This study searches among 11 crystals that contain yttrium for one with an effective electron mass of 2.464 mₑ, to within 0.070 mₑ, calculating candidates one by one with r2SCAN in GPAW 26.7.0. Structural relaxation was carried out in advance with PBEsol, and the values were calculated for those structures. Previous calculations supply the band gap of all candidates, as shown in the table below.

| candidate | structure | band gap (eV) |
|---|---|---|
| Y2AlGa3In2O12 | R3 | 3.3 |
| Y2Al3GaIn2O12 | R3 | 3.9 |
| CsYTe2 | R-3m | 1.5 |
| KYTe2 | R-3m | 1.6 |
| LiYF4 | I4_1/a | 9.0 |
| YTaSiGeO8 | I-4m2 | 4.0 |
| YTaSi2O8 | I-4m2 | 4.0 |
| YTlTe2 | R-3m | 0.6 |
| YGa4BN6 | P3m1 | 2.0 |
| Y3Sc2InN6 | P2/m | 1.0 |
| LaYCl6 | P-6 | 4.6 |

The search is guided by a trend seen in earlier results for crystals that contain yttrium, where a larger band gap mostly comes with a larger effective electron mass.

We begin with YTlTe2, for which the calculation gives 0.575 mₑ. As the result falls short of the target, we turn to a crystal with a larger band gap, namely LaYCl6 (4.6 eV), which yields 2.512 mₑ. The result falls within the tolerance, so this crystal is the one sought, found after two runs.